This part of the report searches 8 crystals of space group Fd-3m for one with a band gap of 2.10 eV, within 0.10 eV, and the band gap of each candidate is calculated in turn with mBJ in VASP. For the structures, I used geometries that had been relaxed earlier with r2SCAN.

The following table gives the mean atomic mass of each candidate, which was known before the search.

```
candidate  mean atomic mass (u)
SnS2                      60.94
Sc2Zr2O7                  34.94
Sc2Si2O7                  23.46
Sc2Sn2O7                  39.94
Sc2Ti2O7                  27.06
Os2Bi2O7                  82.76
Y2Ge2O7                   39.55
Sc2Hf2O7                  50.81
```

The choice of candidates was guided by earlier results for crystals of space group Fd-3m, which show that those with a higher mean atomic mass mostly have a smaller band gap.

1. The first calculation was done for Sc2Si2O7, and the result is 4.95 eV.
2. The value is above the target, so the search moves to a candidate with a higher mean atomic mass. This is SnS2, whose mean atomic mass is 60.94 u, and it gives 2.06 eV.

As this falls within the allowed deviation from 2.10 eV, this crystal is the one that was sought, and the search stopped here.